**Pressure as a control parameter for the minimum direct gap of Al3B5N8 (Pmm2)**

The pressure at which the minimum direct gap of Al3B5N8 (Pmm2) reaches 3.34 eV, within 0.01 eV, was determined from r2SCAN calculations performed with GPAW. The crystal structures had been relaxed beforehand with rev-vdW-DF2. Runs can be performed only at the settings 0, 1, 2 and 3 GPa, and no intermediate values are accessible.

A value of 3.15 eV resulted from the initial run at 0 GPa. The first run was performed at an end of the range of settings and fell short of the target. The remaining candidates therefore lay on one side only, and the calculation was repeated with 1 GPa, giving 3.25 eV.

Linear estimation from the last two runs gives approximately 1.9 GPa. The calculation was therefore performed at 2 GPa, the nearest setting available, and gave 3.34 eV. The target of 3.34 eV is thus met within the tolerance, and the search was concluded after three runs.